Which of 16 crystals that contain aluminium has a minimum direct gap of 3.7 eV, within 0.2 eV? We calculate the minimum direct gap with G0W0@PBEsol in VASP, one candidate at a time. Before these calculations, the structures had been relaxed with r2SCAN. We already have the mean atomic mass for all candidates. They are listed here.

| candidate | structure | mean atomic mass (u) |
|---|---|---|
| AlSb | zinc blende | 74 |
| Al4SbAsP2 | P-42m | 46 |
| AlGaIn2As4 | Cm | 78 |
| Al5InN6 | P4/mmm | 28 |
| YAlO3 | P6_3/mmc | 33 |
| AlGaIn2P4 | Cm | 56 |
| Ti2AlCuO6 | R3 | 28 |
| AlInAs2 | P-4m2 | 73 |
| Al5GaN6 | P4/mmm | 24 |
| AlInSbAs | Pmm2 | 85 |
| AlInAs2 | P3m1 | 73 |
| BaZrAl2O6 | P4/mmm | 38 |
| InAlN2 | P3m1 | 42 |
| Al3SbAs2 | Cm | 59 |
| Al3InN4 | Cm | 31 |
| SrHfAl2O6 | R32 | 42 |

In crystals that contain aluminium, mean atomic mass and minimum direct gap mostly move in opposite directions: a higher mean atomic mass goes with a smaller minimum direct gap. Earlier results show this, and we use it here.

1. For AlGaIn2As4, the first candidate, the minimum direct gap is 0.9 eV.
2. Since the result is too low, we choose a crystal with a lower mean atomic mass. This is Al4SbAsP2, at 46 u. Its result is 1.2 eV.
3. Too low. We move to a lower mean atomic mass and pick Al5GaN6, whose mean atomic mass is 24 u. This gives 4.9 eV.
4. A straight line through the last two results puts the target at a mean atomic mass of about 31 u. Of the remaining candidates, Al3InN4 comes nearest (31 u). It gives 3.6 eV.

Al3InN4 gives 3.6 eV. This is within the tolerance, so the search ends here after four runs.